TiWSeS3 (P3m1): finding the biaxial strain in the (0001) plane that gives the wanted density

I looked for the biaxial strain in the (0001) plane that gives TiWSeS3 (P3m1) a density of 6.201 g/cm³, allowing 0.010 g/cm³ either way. The calculations use PBE+D3(BJ) in VASP. The available runs cover -0.75, 0, +0.75 and +1.5 % and nothing in between.

I start at +1.5 % and get 5.980 g/cm³. At this point the value was too low, and it is known that stretching a crystal usually lowers its density. Following that, I tried 0 %, which gave 6.127 g/cm³. A straight line through the last two runs reaches the target at about -0.76 %. The nearest setting available is -0.75 %, which gives 6.204 g/cm³. That is close enough, so no further runs were needed.